## Search among crystals that contain indium for a target effective electron mass

The aim is to find, among 10 crystals that contain indium, one with an effective electron mass of 0.08 mₑ, within 0.01 mₑ. Candidates are calculated one at a time with LDA in GPAW. The table below lists the minimum direct gap of each candidate, taken from earlier calculations.

| candidate | structure | minimum direct gap (eV) |
|---|---|---|
| Rb2AlInSe4 | I-42m | 2.1 |
| InB3P4 | I-42m | 0.6 |
| ScIn3O6 | R3 | 2.4 |
| ZrHfIn4Si2O14 | Cm | 2.9 |
| NaInO2 | R-3m | 2.3 |
| GaInP2 | R3m | 0.7 |
| ScInN2 | P3m1 | 1.6 |
| In4AsP3 | I-42m | 0.4 |
| AlGaIn2S6 | P-6m2 | 0.4 |
| Al3InN4 | Pm | 2.3 |

Earlier results for crystals that contain indium show that those with a larger minimum direct gap mostly have a larger effective electron mass, and this guides the choice. ZrHfIn4Si2O14 is the first candidate. Its effective electron mass is 0.43 mₑ. Too high. Next comes In4AsP3, whose minimum direct gap is smaller at 0.4 eV, and it gives 0.03 mₑ. The last two results, joined by a straight line, suggest a minimum direct gap near 0.7 eV. Next is GaInP2 (0.7 eV), the closest remaining, with 0.08 mₑ. That value lies within the tolerance, and the search among crystals ends here after three runs.